**Finding a wanted effective electron mass among crystals that contain vanadium**

Among 9 crystals that contain vanadium, one with an effective electron mass of 1.172 mₑ is sought. The tolerance is 0.070 mₑ. Candidates are calculated one after the other with r2SCAN in VASP.

Earlier calculations give the band gap of each candidate. The table lists them.

<table>
<tr><th>candidate</th><th>structure</th><th>band gap (eV)</th></tr>
<tr><td>NbV3O10</td><td>Pm</td><td>1.54</td></tr>
<tr><td>MgVO2</td><td>C2/m</td><td>1.55</td></tr>
<tr><td>V4Fe4Bi3As</td><td>P-43m</td><td>0.52</td></tr>
<tr><td>MgVO3</td><td>Cmcm</td><td>1.76</td></tr>
<tr><td>VAlO4</td><td>Cmmm</td><td>0.46</td></tr>
<tr><td>MgVSbO6</td><td>Cm</td><td>2.11</td></tr>
<tr><td>Rb2LiVS4</td><td>Fddd</td><td>1.86</td></tr>
<tr><td>YVNi2Sn2</td><td>R3m</td><td>0.41</td></tr>
<tr><td>VFeP</td><td>half-Heusler</td><td>0.59</td></tr>
</table>

Among crystals that contain vanadium, a larger band gap mostly goes with a larger effective electron mass. Earlier results show this. The choice of candidate follows from it.

1. First candidate: VFeP. The calculation gives 0.460 mₑ.
2. This lies below the target. The search moves to a larger band gap. The candidate is NbV3O10 (1.54 eV), and it gives 1.239 mₑ.

The match is found. The search ends here, after two runs.